We have 8 crystals that contain barium and want one with a transverse speed of sound of 2.02 km/s, give or take 0.07 km/s. Each candidate gets its own PBEsol calculation in VASP. The following table collects the volume per atom of each candidate, as known from earlier calculations.

| candidate | volume per atom (Å³) |
|---|---|
| BaPb (Cmcm) | 40.30 |
| Ba2NiMoO6 (Fm-3m) | 12.84 |
| BaCdF4 (R-3m) | 16.25 |
| BaCaHf2O6 (P4/mmm) | 13.87 |
| Ba3SnO (Pm-3m) | 31.29 |
| BaTe (rock salt) | 42.30 |
| BaSrSbCl (P4/mmm) | 35.70 |
| BaSr3Te4 (Pm-3m) | 37.75 |

The search draws on a trend in earlier results for crystals that contain barium. Those with a larger volume per atom mostly show a lower transverse speed of sound. For BaPb, the first candidate, the calculation returns 1.40 km/s. That is too low, so we pick a crystal with a smaller volume per atom: Ba3SnO, with 31.29 Å³. It gives 2.18 km/s. The last two results, joined by a straight line, suggest a volume per atom of about 33.14 Å³. Among those left, BaSrSbCl (35.70 Å³) fits best. Its result is 1.98 km/s. The result meets the target of 2.02 km/s, so this crystal is the answer.